The question is at which biaxial strain in the (001) plane the volume per atom of YSc2In2N5 (Cm) comes to 12.34 Å³, within 0.02 Å³. The runs use MACE-MPA-0 in MACE. Calculations can be done at -3, -2, -1 and 0 % and at no other setting.

The first run, at 0 %, gives 12.77 Å³. Result so far: too high. From physics, stretching a crystal usually gives it more volume. The search therefore continues with -1 %, which gives 12.61 Å³. The last two runs define a straight line. It meets the target near -2.7 %. The closest setting is -3 %, which gives 12.35 Å³. This lies within the tolerance. The search is complete after three runs.